The task is to find the biaxial strain in the (100) plane at which CaCuO2 (P4/mmm) has a volume per atom of 11.375 Å³, within 0.020 Å³. Each trial is a PBEsol calculation in VASP 6.6.1. The settings at which a run can be made are -1, 0, +1 and +2 %, and none besides.

Starting at +2 %, the result is 11.856 Å³. Our value is too high at this stage. Since stretching a crystal usually gives it more volume, the next setting to try is +1 %, and it gives 11.690 Å³. From a linear estimate, about −0.9 % should hit the target. The closest available setting is −1 %, and its result is 11.366 Å³. This lies within the tolerance, so we are finished after three runs.

The table that follows lists each run in turn, in the order in which it was made.

| strain (%) | volume per atom (Å³) |
|---|---|
| 2 | 11.856 |
| 1 | 11.690 |
| −1 | 11.366 |